**Search over biaxial strain in the (001) plane for a target minimum direct gap in Na2S (antifluorite)**

We looked for the biaxial strain in the (001) plane at which Na2S (antifluorite) has a minimum direct gap of 4.15 eV, to within 0.01 eV, using G0W0@PBEsol in VASP. Before these calculations, all structures had already been relaxed with PBEsol. The possible settings were -2, -1, 0, +1 and +2 %, and runs were restricted to these.

The search began at 0 %. The result was 4.23 eV. Too high. With only one point the direction was unclear, so we ran a second calculation at +1 %, which gave 4.15 eV. It lay within the tolerance, and the search stopped there.